This section looks for one among 10 crystals of space group R3c with an elastic constant C33 of 64.31 GPa, within 5.00 GPa. Candidates are calculated one at a time with MACE-MPA-0+D3(BJ) in MACE.

Earlier calculations give the mean nearest-neighbour distance for every candidate. They are listed below.

```json
[
  {"candidate": "LiNbO3", "mean nearest-neighbour distance (Å)": 1.934},
  {"candidate": "AlInO3", "mean nearest-neighbour distance (Å)": 1.937},
  {"candidate": "NbCuS3", "mean nearest-neighbour distance (Å)": 2.296},
  {"candidate": "LiTaO3", "mean nearest-neighbour distance (Å)": 1.942},
  {"candidate": "LuGaO3", "mean nearest-neighbour distance (Å)": 1.994},
  {"candidate": "ScInO3", "mean nearest-neighbour distance (Å)": 2.082},
  {"candidate": "NaBiO3", "mean nearest-neighbour distance (Å)": 2.144},
  {"candidate": "ScGaO3", "mean nearest-neighbour distance (Å)": 1.966},
  {"candidate": "ScAlO3", "mean nearest-neighbour distance (Å)": 1.915},
  {"candidate": "NaNbS3", "mean nearest-neighbour distance (Å)": 2.387}
]
```

The choice is guided by earlier results. For crystals of space group R3c, those with a larger mean nearest-neighbour distance mostly show a lower elastic constant C33. First, LuGaO3 is calculated. The result is 186.75 GPa. The result is too high. The next candidate is NbCuS3, with a larger mean nearest-neighbour distance of 2.296 Å. It gives 111.60 GPa. Since this is too high, NaNbS3 is chosen next. Its mean nearest-neighbour distance, 2.387 Å, is larger. It gives 66.65 GPa. This crystal fits. Three runs were made in all.